### Screening crystals of space group P2 for their effective hole mass

Among 10 crystals of space group P2, which one has an effective hole mass of 1.760 mₑ to within 0.050 mₑ? We calculate the effective hole mass with PBE in CP2K, taking one candidate at a time.

Earlier calculations provide the band gap of every candidate. These values are collected in the following table.

```
candidate   band gap (eV)
ZrSnTeS3            0.982
Lu2TaNbO8           3.518
LuYTa2O8            4.144
LaYTaNbO8           3.464
TaAl2PO8            3.433
AlCuMo2O8           0.551
YSc2AlN4            0.670
LuTa2AlO8           3.574
HfSiGePbO8          1.130
YScTa2O8            4.191
```

The search is guided by a trend seen in earlier results for crystals of space group P2, namely that those with a larger band gap mostly also have a larger effective hole mass.

For YScTa2O8, the first candidate, the calculation yields 2.935 mₑ. We are above the target, so a crystal with a smaller band gap comes next. For HfSiGePbO8, with 1.130 eV, the value is 1.117 mₑ. To raise the value, the next candidate is TaAl2PO8, with a larger band gap, namely 3.433 eV. Its result is 1.743 mₑ. This is close enough to the target of 1.760 mₑ, so this is the crystal we set out to find.